Among 14 crystals that contain germanium, the aim was a mean nearest-neighbour distance of 2.302 Å to within 0.040 Å. Each candidate was calculated in turn with PBEsol in the unnamed plane-wave code. The mean atomic mass was already known for each candidate and is listed below.

| candidate | structure | mean atomic mass (u) |
|---|---|---|
| BeGeAs2 | I-42d | 57.9 |
| Ti2Mo2SiGe | P4mm | 64.7 |
| Pt2Ge | I4/mmm | 154.3 |
| SiGeSn4N8 | Pm | 49.1 |
| CdAg5Ge2 | Pmm2 | 99.6 |
| Si2GeSnO8 | P2/m | 31.3 |
| MgAg2GeTe4 | I-42m | 102.9 |
| SiGe4Sn3C8 | Fmm2 | 48.2 |
| GeSn3O8 | P-4m2 | 46.4 |
| Pt6SiGe2 | P-6 | 149.3 |
| Zr2V2SiGe | P4mm | 64.2 |
| Li2GeC | P6_3/mmc | 24.6 |
| Ge2BiSbTe5 | P1 | 123.8 |
| CaCdGeP2 | P6_3mc | 57.4 |

Earlier results for crystals that contain germanium showed that those with a higher mean atomic mass mostly had a larger mean nearest-neighbour distance, and this guided the choice.

1. For the first candidate, SiGe4Sn3C8, the mean nearest-neighbour distance came out as 1.992 Å.
2. This was too low, so the next candidate had a higher mean atomic mass: CdAg5Ge2, at 99.6 u. It gave 2.838 Å.
3. Following a straight line through the last two points to a mean atomic mass of about 67.0 u, we chose Ti2Mo2SiGe (64.7 u). The result was 2.562 Å.
4. The value exceeded the target, so we moved to a lower mean atomic mass and took SiGeSn4N8 (49.1 u), which gave 1.893 Å.
5. A linear estimate from the last two results gave a mean atomic mass of about 58.6 u. The closest remaining candidate was BeGeAs2 (57.9 u), which gave 2.289 Å.

This crystal was the one sought, which ended the search.